Starting from 10 crystals of two elements, candidates were calculated one by one with PBEsol in VASP to find one with a maximum zone-centre phonon frequency without LO shift of 226 cm⁻¹, within 10 cm⁻¹. Known values of mean atomic mass for the candidates are listed below.

| candidate | structure | mean atomic mass (u) |
|---|---|---|
| Pd8Mo | I4/mmm | 105.26 |
| NiPd | C2/m | 82.56 |
| Ge2Sn | I4_1/amd | 87.99 |
| ZrN | rock salt | 52.62 |
| PbSe | zinc blende | 143.09 |
| In3Ag2 | P-3m1 | 112.04 |
| KH | rock salt | 20.05 |
| NiRu | R-3m | 79.88 |
| Ta2Mo | CdI2 type | 152.62 |
| CuIr | CsCl type | 127.88 |

In earlier results for crystals of two elements, those with a higher mean atomic mass mostly had a lower maximum zone-centre phonon frequency without LO shift, and this trend guided the search. NiRu was taken as the first candidate. Its maximum zone-centre phonon frequency without LO shift was 249 cm⁻¹. This was too high, so a crystal with a higher mean atomic mass came next: NiPd, with a mean atomic mass of 82.56 u. It gave 265 cm⁻¹. For NiPd, the value moved the wrong way despite the rule of thumb, which showed that the mean atomic mass was not the only factor. The search was continued. Since the value was too high, Ge2Sn was calculated next, as its mean atomic mass of 87.99 u was higher. The result was 242 cm⁻¹. To bring the value down, a higher mean atomic mass was needed. Pd8Mo, with a mean atomic mass of 105.26 u, came next and gave 219 cm⁻¹. This crystal met the target of 226 cm⁻¹ and was therefore the one sought.